Screening crystals of space group I-4m2 by elastic constant C13

Question: which of 12 crystals of space group I-4m2 reaches an elastic constant C13 of 54.6 GPa, within 1.0 GPa? I answer it one calculation at a time, with PBEsol in GPAW 26.7.0. The volume per atom of every candidate is already known from earlier calculations. I list them here.

| candidate | volume per atom (Å³) |
|---|---|
| Zn2HgSe2S | 23.26 |
| Zn2HgTe2Se | 27.94 |
| In3As2P | 27.11 |
| KLiMgTe2 | 30.03 |
| Si2Ge | 20.99 |
| AlGa2Sb3 | 28.74 |
| Ga2InSbAs2 | 26.52 |
| Si2Sn | 24.42 |
| KMnAuS2 | 21.69 |
| ScTaSi2O8 | 10.43 |
| Zn3TeSe2 | 24.10 |
| ScSnSe2I | 32.43 |

For crystals of space group I-4m2, I know from earlier results that the elastic constant C13 is mostly lower when the volume per atom is larger. I pick candidates accordingly.

Si2Sn comes first. It gives 49.4 GPa. Too low a result was obtained, and the next candidate, Zn2HgSe2S, was picked for its smaller volume per atom of 23.26 Å³. Its result is 55.1 GPa. Done: Zn2HgSe2S, with 55.1 GPa.